**A target minimum direct gap among crystals of three elements**

A minimum direct gap of 3.6 eV, within 0.1 eV, is sought among 9 crystals of three elements. Candidates are calculated one after another with r2SCAN+D4 in VASP 6.6.1. The crystal structures had been relaxed with PBE before these calculations.

Each candidate's mean atomic mass is known beforehand, as listed below.

| candidate | structure | mean atomic mass (u) |
|---|---|---|
| MgCd2Te3 | P3m1 | 105 |
| CaMgH4 | P2_1/m | 11 |
| GaInO3 | R32 | 47 |
| AlIn3As4 | R3m | 84 |
| AlInO3 | R3c | 38 |
| Li4AgBr5 | I4/mmm | 54 |
| MgZnO2 | R-3m | 30 |
| MgZn6O7 | Imm2 | 38 |
| GaHgO2 | Cmmm | 76 |

Earlier results for crystals of three elements show that those with a higher mean atomic mass mostly have a smaller minimum direct gap. This trend guided the choice of candidates. The search starts with AlInO3. The result is 2.9 eV. This lies below the target. A lower mean atomic mass is needed. MgZnO2 has 30 u and gives 3.4 eV. This falls short of the target. CaMgH4 is chosen next, since its mean atomic mass of 11 u is lower. The result is 3.6 eV. This crystal is therefore the one sought.